Finding a target shear modulus among crystals of space group Pm

The question was which of 12 crystals of space group Pm had a shear modulus of 174.14 GPa, within 3.00 GPa. It was answered by PET-OMAD-S calculations in UPET 0.3.1, one candidate after another.

Values of the mean nearest-neighbour distance were available from earlier calculations for all candidates. They are collected in the table below.

| candidate | mean nearest-neighbour distance (Å) |
|---|---|
| ZrNb2RuSi4 | 2.514 |
| Zr2HfTiSi3Ge | 2.573 |
| La3Lu4ScS12 | 2.643 |
| Al2Cu3Ag3 | 2.626 |
| Al2In4AsP5 | 2.451 |
| Cd4Te2SeS | 2.625 |
| ZrTi3Si2Ge2 | 2.541 |
| HfTi2TaSi8 | 2.510 |
| Al3Ga3Sb2As2P2 | 2.440 |
| Pt2Ir2Si3Ge | 2.414 |
| Ta3Nb5N8 | 2.186 |
| AlIn3Sb2As2 | 2.602 |

Earlier results for crystals of space group Pm showed that those with a larger mean nearest-neighbour distance mostly had a lower shear modulus. This guided the choice of candidates.

First, La3Lu4ScS12 was calculated, giving 17.26 GPa.

The value fell short of the target, so the search moved to a smaller mean nearest-neighbour distance, taking Ta3Nb5N8 (2.186 Å). It gave 175.44 GPa.

The search ended here, since this crystal was the one being looked for.